This part of the data set records a search for the strain along [001] under uniaxial stress that brings the transverse strain of Bi4AsIO4 (C2/m) to −0.159 %, to within 0.030 %, using calculations with SevenNet-0 in SevenNet 0.13.0. The settings available for runs are -1.5, -0.75, +0.75 and +1.5 %, and each run uses exactly one of them.

A first calculation at +1.5 % returns −0.278 %.

The result up to here was too low. Given that a crystal that is stretched in one direction usually shrinks across it, the appropriate next setting was −0.75 %, and it gave 0.146 %.

According to a linear estimate based on the last two runs, the target is reached at about +0.87 %. The nearest available setting is +0.75 %, where the result is −0.143 %.

This is within the tolerance of the target, so the search ended here after three runs.

The table below lists every run described above in the order in which it was carried out.

| strain (%) | transverse strain (%) |
|---|---|
| 1.5 | −0.278 |
| −0.75 | 0.146 |
| 0.75 | −0.143 |